This section identifies which of 12 crystals of space group Fm-3m reaches a transverse speed of sound of 1.74 km/s to within 0.10 km/s. Each candidate is calculated in turn with r2SCAN in VASP 6.6.1.

The following table lists the volume per atom of the candidates, taken from earlier calculations.

| candidate | volume per atom (Å³) |
|---|---|
| SrGe2PbO6 | 11.2 |
| Cs2PtCl6 | 30.5 |
| CaGe2PbO6 | 10.9 |
| V3Mo | 13.8 |
| Ba2AlOsO6 | 12.4 |
| Sr2HfGeO6 | 12.3 |
| CsGaCl3 | 29.0 |
| BaGe2PbO6 | 11.7 |
| Sr2LuFeO6 | 12.7 |
| Sr6BiSbN2 | 28.3 |
| Ba2AlOsS6 | 21.6 |
| K2PtCl6 | 26.0 |

Earlier results for crystals of space group Fm-3m link a larger volume per atom to a lower transverse speed of sound in most cases, and the candidates are chosen accordingly.

The calculation begins with Sr2HfGeO6 and yields 4.06 km/s. Since the result exceeds the target, the next candidate has a larger volume per atom. This is Cs2PtCl6 (30.5 Å³), which gives 1.33 km/s. A straight line through the last two results puts the target at a volume per atom of about 27.8 Å³. Of the remaining candidates, Sr6BiSbN2 comes nearest (28.3 Å³), and it gives 2.81 km/s. From the last two results, a linear estimate suggests a volume per atom of about 29.9 Å³. Among the remaining crystals, CsGaCl3 (29.0 Å³) is closest, and its value is 1.80 km/s. This crystal meets the target, and no further candidates are examined.